Among 10 crystals that contain nitrogen, I looked for one with an electron–phonon coupling constant of 0.16 to within 0.02, running PBEsol in the unnamed plane-wave code on one candidate after the other.

Earlier calculations give the Drude plasma energy for every candidate, listed below.

```
candidate  structure  Drude plasma energy (eV)
Ti3CN2        I4/mmm                       6.3
Ta2WCN2           Pm                       3.3
TiWN          Pmn2_1                       4.7
Zr2HfCN2        P3m1                       7.1
Sc3InN         Pm-3m                       3.0
Ti2InN           R3m                       3.2
TiNb2CN2       P-6m2                       4.2
ZrHfCN           R3m                       6.6
HfTaCN        P4/mmm                       8.0
ZrHfTiN3        P3m1                       7.0
```

Among crystals that contain nitrogen, a higher Drude plasma energy has mostly gone with a larger electron–phonon coupling constant in earlier results, so the next candidate is chosen accordingly. The search begins with TiWN, which gives 0.44. Too high. The next candidate is Sc3InN, whose Drude plasma energy is lower at 3.0 eV, and it gives 0.16. With this result inside the tolerance, the search is complete after two runs.